**Matching a target net spin moment per atom within crystals that contain niobium**

Problem: from 9 crystals that contain niobium, find a crystal with a net spin moment per atom of 0.123 μB (tolerance 0.006 μB). The net spin moment per atom is computed with PBE in CP2K for one candidate at a time. All calculations used structures previously relaxed with PBE+D3(BJ).

The density of states near the Fermi level of each candidate is known from earlier calculations and is listed below.

| candidate | structure | DOS within 0.2 eV of the Fermi level (states/eV per atom) |
|---|---|---|
| NbVSnS6 | Cm | 0.4 |
| NbFeS4 | P-6m2 | 0.9 |
| NbReS4 | P-6m2 | 0.7 |
| NbVAs2Br2 | Cm | 0.7 |
| NbReSe2S2 | P3m1 | 0.7 |
| NbFeS4 | P3m1 | 1.1 |
| NbCrS4 | Cm | 0.4 |
| NbVS4 | P-6m2 | 0.9 |
| NbVSe2S2 | P-6m2 | 0.7 |

For crystals that contain niobium, earlier results suggest that a higher density of states near the Fermi level usually comes with a smaller net spin moment per atom, so the choice follows that trend.

The first candidate is NbFeS4 (P-6m2). Its net spin moment per atom comes out as 0.000 μB. This is too low, so a crystal with a lower density of states near the Fermi level is taken next: NbVSnS6, with 0.4 states/eV per atom. It gives 0.126 μB. The search ends here after two runs: this crystal meets the target.